This search uses SevenNet-l3i5 in SevenNet 0.13.0 to find out at which share of As replaced by N the density of InAs (zinc blende) comes to 6.30 g/cm³, within 0.05 g/cm³. The available settings are limited to 0, 25, 50, 75 and 100 %.

First up is 100 %, giving 6.61 g/cm³.

Run one used an extreme setting, and its value was too high. That leaves settings on one side only, and 75 % comes next, giving 6.39 g/cm³.

Still not far enough, although the direction was right. At 50 %, the result is 6.14 g/cm³.

This one has no exact answer. 50 % and 75 % sit next to each other and their results enclose 6.30 g/cm³, but both are outside the tolerance. 75 % gives the closest value, 6.39 g/cm³. Drawing a straight line between the two results, the target would be reached at around 66 %.